Which of 12 crystals of space group P2_1/m has a minimum direct gap of 1.702 eV, within 0.100 eV? To find out, I calculated the minimum direct gap of the candidates one at a time with HSE06@PBE in GPAW. Before these calculations, the structures were relaxed with r2SCAN+D3(BJ). For all candidates the mean atomic mass was already available, as follows:

| candidate | mean atomic mass (u) |
|---|---|
| HfS3 | 68.7 |
| CdSnO2 | 65.8 |
| MgSnO2 | 43.8 |
| Sn2SeS3 | 68.8 |
| Mo2TeSe2S | 84.9 |
| BiSbTe3 | 142.7 |
| ZnSnO2 | 54.0 |
| SbPO4 | 36.1 |
| ZrS3 | 46.9 |
| Ga3InSe4 | 80.0 |
| Mo2SeS3 | 61.2 |
| SbAsO4 | 43.4 |

For crystals of space group P2_1/m, earlier results indicate that the minimum direct gap is mostly smaller where the mean atomic mass is higher. The choice of candidates followed this.

1. For Ga3InSe4, the first candidate, the result was 1.467 eV.
2. The result being too low, the next candidate was HfS3, which has a lower mean atomic mass (68.7 u). It gave 2.065 eV.
3. The last two results, taken on a straight line, point to a mean atomic mass of about 75.6 u. With 68.8 u, Sn2SeS3 comes nearest of the remaining candidates, and its result was 1.661 eV.

This is the crystal sought. The search took three runs in total.